Among 15 crystals of 5 elements, I look for one whose volume per atom is 23.426 Å³ within 0.900 Å³. Each candidate gets its own r2SCAN calculation in VASP 6.6.1.

For every candidate, the mean atomic mass is known in advance and given below.

| candidate | structure | mean atomic mass (u) |
|---|---|---|
| Mg2Ag4GeSnSe8 | C2 | 81.45 |
| ZrHfTaNbO8 | Cmm2 | 55.96 |
| Y2ScAlInN5 | Imm2 | 43.46 |
| KNbZnWO6 | F-43m | 47.72 |
| Al2In2SbAsP2 | Pm | 67.78 |
| Cs2Y2Hg2Se5S | Amm2 | 105.98 |
| Al2GaInSb2As2 | Pm | 78.98 |
| AlGaIn2AsP3 | Amm2 | 61.77 |
| Ba4ZrHfTi2O12 | I4/mmm | 55.34 |
| Cd2SiGeAs2P2 | P1 | 67.17 |
| Ba2SrCaAg4Bi4 | C2/m | 139.15 |
| V4AlGaBi2O16 | P1 | 40.60 |
| Al3GaIn2SbAs5 | Cm | 73.06 |
| CsSnIBrCl | Pmmm | 98.77 |
| CdHgPbTe2Se | Cm | 142.40 |

Among crystals of 5 elements, a higher mean atomic mass has mostly gone with a larger volume per atom in earlier results, and this guides my choice.

My first run is for Mg2Ag4GeSnSe8, and the result is 26.563 Å³. Above the target. A crystal with a lower mean atomic mass comes next, Al3GaIn2SbAs5 with 73.06 u, giving 25.619 Å³. Linear estimate from the last two runs: a mean atomic mass of about 53.57 u. Of those left, Ba4ZrHfTi2O12 (55.34 u) is nearest and gives 13.754 Å³. The straight line through the last two results crosses the target at a mean atomic mass near 69.78 u. The nearest candidate still open is Al2In2SbAsP2, with 67.78 u, and its result is 25.735 Å³. A linear estimate from the last two results gives a mean atomic mass of roughly 65.38 u. The closest remaining candidate is Cd2SiGeAs2P2 (67.17 u), which yields 23.183 Å³. Cd2SiGeAs2P2 meets the target with 23.183 Å³, after five runs.